From a set of 10 crystals of space group P2_1/m, a crystal with an effective electron mass of 0.19 mₑ, within 0.02 mₑ, is to be found by successive rev-vdW-DF2 calculations with Quantum ESPRESSO.

The minimum direct gap of each candidate, as known from earlier calculations, is listed in the following table.

```
candidate  minimum direct gap (eV)
SrSnO2                       1.859
Tl4O3                        0.890
Ge4TeSe3                     0.534
Ge4Te2SeS                    0.547
GeSnTeSe                     0.460
Ge2SeS                       1.089
GeBiSbTe4                    0.371
PbSeO3                       2.855
HfS3                         1.190
WMoO6                        1.973
```

Earlier results for crystals of space group P2_1/m show that a larger minimum direct gap mostly goes with a larger effective electron mass, and this trend is used to guide the choice of candidates. The search begins with Tl4O3, for which an effective electron mass of 0.27 mₑ is calculated. The result lies above the target, and the next candidate is therefore Ge4Te2SeS, whose minimum direct gap is smaller at 0.547 eV. A value of 0.18 mₑ is obtained. The target of 0.19 mₑ is thus met by this crystal, and no further candidates were examined.